Search over pressure for a wanted lattice parameter a of TaNb4VN6 (P4/mmm)

At which pressure does the lattice parameter a of TaNb4VN6 (P4/mmm) reach 3.061 Å within 0.001 Å? Determined by calculations with PBEsol in VASP. The available settings are limited to 0, 2.5, 5 and 10 GPa.

Run 1 at 5 GPa: 3.054 Å.

It is known that pressure usually shortens the lattice parameters. With the value too low, this favours 2.5 GPa, which gives 3.061 Å. Done: 2.5 GPa, 3.061 Å, after two runs.